Using GPAW 26.7.0 with PBEsol, we look for the share of Au replaced by Li at which the density of states near the Fermi level of MgAu (CsCl type) comes to 0.280 states/eV per atom, to within 0.002 states/eV per atom. At settings other than 0, 33.3, 66.7 and 100 %, no runs can be done.

At 100 %, the first run gives 0.415 states/eV per atom. With the first run at a limit of the range and its value too high, the remaining choices all lie on one side. The run at 33.3 % yields 0.284 states/eV per atom. Right direction, but short of the target. Going on to 0 % gives 0.279 states/eV per atom. The target of 0.280 states/eV per atom is met within the tolerance, and the search is complete after three runs.